## Selecting among crystals of space group Pm by longitudinal speed of sound

Which of 11 crystals of space group Pm has a longitudinal speed of sound of 6.519 km/s, within 0.090 km/s? The longitudinal speed of sound is calculated with PET-MAD-S 1.6 in UPET, one candidate at a time.

Earlier calculations provide the volume per atom of all candidates. They are listed here.

<table>
<tr><th>candidate</th><th>volume per atom (Å³)</th></tr>
<tr><td>ZrHfTaSi</td><td>19.167</td></tr>
<tr><td>Si3CN4</td><td>10.584</td></tr>
<tr><td>Y2GaBAs4</td><td>22.420</td></tr>
<tr><td>ZrHfCN</td><td>12.357</td></tr>
<tr><td>AlGa5As3P3</td><td>21.534</td></tr>
<tr><td>Y2GaBP4</td><td>20.203</td></tr>
<tr><td>Y2GaBSb4</td><td>27.300</td></tr>
<tr><td>Al2In2Sb2AsP</td><td>27.995</td></tr>
<tr><td>Al2InSbN4</td><td>13.386</td></tr>
<tr><td>Ga2In2SbAs2P</td><td>26.240</td></tr>
<tr><td>GaIn2Sb2As</td><td>30.685</td></tr>
</table>

Earlier data on crystals of space group Pm show that the longitudinal speed of sound is mostly lower where the volume per atom is larger. This holds for crystals of space group Pm and directs the search.

1. First, Ga2In2SbAs2P is calculated: 4.303 km/s.
2. Too low, so the search moves to a smaller volume per atom. ZrHfTaSi, with 19.167 Å³, gives 4.316 km/s.
3. Since the value is below the target, Si3CN4 is chosen for its smaller volume per atom of 10.584 Å³. Its result is 9.683 km/s.
4. A linear estimate from the last two results gives a volume per atom of about 15.644 Å³. Of the remaining candidates, Al2InSbN4 (13.386 Å³) is closest. It yields 5.875 km/s.
5. By a straight line through the two latest results, the target lies near a volume per atom of 12.912 Å³. The nearest remaining candidate is ZrHfCN, with 12.357 Å³, which gives 6.530 km/s.

This crystal satisfies the target, and no further candidates are needed.